The biaxial strain in the (100) plane at which the band gap of Si2SnO6 (C222) equals 2.84 eV, to within 0.02 eV, is found by calculations in VASP with PBE. The set of settings for which results can be obtained is limited to -1.5, 0, +1.5 and +3 %.

Starting at 0 % gives 3.17 eV. Too high. To find the direction, a second run follows at +3 %, with the result 2.84 eV. The result lies within the tolerance, and the search stops here, after two runs.